Calculations at the PBEsol level in VASP are used here to find at which biaxial strain in the (001) plane the strain normal to the plane of Ca2CuCl2O2 (I4/mmm) equals 4.16 %, within 0.30 %. The available settings are -2.4, -1.2, +1.2 and +2.4 %, and runs at settings in between are not possible.

Starting at +1.2 %, the calculation gives -1.43 %. The value so far is too low. Because a crystal that is stretched in a plane usually gets thinner across it, the next run uses -2.4 %, which gives 4.13 %. Here the result falls within the tolerance around the target 4.16 %, and the search ends.